## A search among crystals that contain aluminium for a given band gap

It is asked which of 11 crystals that contain aluminium has a band gap of 2.097 eV, within 0.100 eV. The band gap is calculated with PBE0@PBE in GPAW for one candidate at a time. The crystal structures had been relaxed beforehand with PBE. The following table gives the mean atomic mass of the candidates, which is available before any calculation is made.

| candidate | structure | mean atomic mass (u) |
|---|---|---|
| Al2GaB3P3N3 | P31m | 24.25 |
| Al2GaInN4 | P-4m2 | 36.82 |
| InAlSb2 | P3m1 | 96.33 |
| AlGa2AsPN | C222_1 | 47.72 |
| Al4GaSb5 | Cm | 78.65 |
| Al2GaBN4 | I-42m | 23.82 |
| AlAgSe2 | I-42d | 73.20 |
| Rb2Al2SO3 | R-3m | 38.12 |
| Al4SbAs3 | P-43m | 56.81 |
| BaHfAl2O6 | R32 | 46.58 |
| Al7Sb3As3P | P1 | 57.85 |

Among crystals that contain aluminium, earlier results indicate that the band gap is mostly smaller where the mean atomic mass is higher. The candidates are selected with this in mind. The calculation is first performed for AlAgSe2, yielding a band gap of 2.788 eV. The value is too high. The next candidate is therefore Al4GaSb5, whose mean atomic mass is higher, at 78.65 u, and for which 2.053 eV is obtained. The result lies within the tolerance of the target, so this is the crystal that was looked for, and the search is concluded after two runs.